**Finding a wanted elastic constant C13 among crystals that contain silicon**

I sought, among 9 crystals that contain silicon, a crystal with an elastic constant C13 of 160 GPa within 5 GPa. The elastic constant C13 was computed with r2SCAN+rVV10 in VASP, one candidate at a time.

I begin with the formation energy of the candidates, known from earlier calculations and given in the table below.

| candidate | structure | formation energy (eV/atom) |
|---|---|---|
| SiSnC2 | P-6m2 | 1.0445 |
| GeSiC2 | P-6m2 | 0.5216 |
| TiSiC2 | P-4m2 | -0.1835 |
| SiH | P-3m1 | 0.0455 |
| ZrSiO4 | I-4m2 | -3.1740 |
| InSiTe3 | P-31m | -0.2931 |
| HfSiC2 | P-4m2 | -0.1232 |
| SiGeSn2 | P-4m2 | 0.0960 |
| SiPbC2 | P-6m2 | 1.5274 |

Among crystals that contain silicon, a higher formation energy has mostly gone together with a lower elastic constant C13 in earlier results, and I let this guide my choice. I began with GeSiC2, for which the elastic constant C13 comes out as 3 GPa. This is too low, so I turned to a crystal with a lower formation energy: ZrSiO4, whose formation energy is -3.1740 eV/atom. It gives 161 GPa. With this, I have found the crystal sought. The search took two runs.